For HfSe3 (P2_1/m), the share of Hf replaced by Zr is sought at which the lattice parameter c equals 9.6230 Å, with a tolerance of 0.0020 Å. The values are obtained from calculations with HSE06+D3 in VASP. Calculations can be performed only at the following settings: 0, 25, 50, 75 and 100 %.

An initial calculation at 75 % yields 9.6404 Å. This value is too high, and a single run does not indicate in which direction to proceed. A second run is therefore made at 100 %, giving 9.6490 Å. The last two runs, joined by a straight line, indicate the target at roughly 24 %. The closest setting that can be used is 25 %, where the result is 9.6220 Å. This value lies within the tolerance, and the search concludes.